## Search among crystals that contain hafnium for a wanted density of states near the Fermi level

Of 10 crystals that contain hafnium, which reaches a density of states near the Fermi level of 0.45 states/eV per atom (tolerance 0.03 states/eV per atom)? Each candidate is calculated in turn with optB88-vdW in SIESTA. Before these calculations, each structure was relaxed with PBE.

Known in advance for all candidates: the mean atomic mass.

| candidate | structure | mean atomic mass (u) |
|---|---|---|
| YHf2V | Pmm2 | 124.21 |
| Hf5C2N3 | R-3m | 95.85 |
| YHf2Nb | Pmm2 | 134.70 |
| HfTiW4 | F-43m | 160.29 |
| HfVO4 | I-4m2 | 48.90 |
| ZrHf2TiN4 | P2/m | 69.01 |
| HfTa3Si4 | Pmm2 | 104.21 |
| HfMoCN | R3m | 75.11 |
| Hf2TiC3 | P-3m1 | 73.48 |
| YHf2Ta | Pmm2 | 156.71 |

Earlier results for crystals that contain hafnium show that a higher mean atomic mass mostly goes with a higher density of states near the Fermi level. This guides the choice of the next candidate.

Run 1: ZrHf2TiN4. Result 0.39 states/eV per atom. A higher mean atomic mass should raise the result. Candidate HfMoCN (75.11 u) gives 0.40 states/eV per atom. Being below the target, this result points to a crystal with a higher mean atomic mass. Hf5C2N3, whose mean atomic mass is 95.85 u, gives 0.23 states/eV per atom. The result for Hf5C2N3 moved away from the target, against the rule of thumb. The mean atomic mass is not all that counts. Since the value is below the target, YHf2V follows, with its higher mean atomic mass of 124.21 u. It gives 1.12 states/eV per atom. Straight-line estimate: mean atomic mass 102.86 u. Next: HfTa3Si4, at 104.21 u. Result 0.44 states/eV per atom. This crystal is the one sought. Search complete.